Finding the biaxial strain in the (001) plane that gives Ir (fcc) a chosen product of resistivity and mean free path

For Ir (fcc), the product of resistivity and mean free path should reach 3.616 ×10⁻¹⁶ Ω m², within 0.007 ×10⁻¹⁶ Ω m². The biaxial strain in the (001) plane needed is found with PBEsol in the unnamed code. The choice is limited to -1.5, 0, +1.5 and +3 %, since runs are possible only there.

At 0 %, the first run gives 3.707 ×10⁻¹⁶ Ω m². This is too high, and one run does not show which way to go, so a second run follows at −1.5 %. It gives 3.612 ×10⁻¹⁶ Ω m². The result is within the tolerance, and no further run is needed.